The aim was to find the pressure at which the maximum zone-centre phonon frequency without LO shift of MgTiO3 (R-3) reached 726.5 cm⁻¹ within 2.0 cm⁻¹. This was determined from PBEsol calculations in VASP. The grid of settings comprised 0, 2.5, 5 and 7.5 GPa only.

At 0 GPa, the initial calculation yielded 702.1 cm⁻¹.

The starting run was made at the end of the available range, and its value was too low. Only settings on one side were left, and 2.5 GPa was tried next. It gave 712.0 cm⁻¹.

A linear estimate from the last two runs placed the target near 6.2 GPa, so the next run was made at 5 GPa, the closest available setting. It gave 721.3 cm⁻¹.

According to a linear estimate based on the last two runs, the target lay at about 6.4 GPa. The next run was therefore made at 7.5 GPa, giving 730.5 cm⁻¹.

No setting met the tolerance. The target of 726.5 cm⁻¹ lay between the results for 5 GPa and 7.5 GPa, which are neighbouring settings, but neither result was close enough. The closer one was 7.5 GPa, with 730.5 cm⁻¹. Linear interpolation between the two results placed the target at about 6.4 GPa.